**Which of the crystals that contain tungsten has the wanted mean nearest-neighbour distance**

Target: mean nearest-neighbour distance equal to 1.926 Å within 0.030 Å, among 10 crystals that contain tungsten. Method CHGNet 0.3.0, code the chgnet package, one candidate per run. For guidance, the known mean atomic mass of every candidate is listed below.

| candidate | structure | mean atomic mass (u) |
|---|---|---|
| ZrHfW2P4 | Pmm2 | 95.2 |
| W3MoSi5Ge3 | Cm | 83.8 |
| ZnCdW2O8 | P2 | 56.1 |
| TaW | Cmmm | 182.4 |
| MgHgW2O8 | P2 | 60.0 |
| TiRh2W | P4/mmm | 109.4 |
| WSiO5 | Pmma | 41.7 |
| W3Mo5N8 | P-3m1 | 71.5 |
| WMo | Cmmm | 139.9 |
| WSi2 | P6_422 | 80.0 |

Earlier results for crystals that contain tungsten show that those with a higher mean atomic mass mostly have a larger mean nearest-neighbour distance. That guides the choice here. I started with WSiO5. Result: 1.805 Å. The result is too low. ZnCdW2O8, whose mean atomic mass is 56.1 u and so higher, gives 1.933 Å. This crystal meets the target within the tolerance. Total: two runs.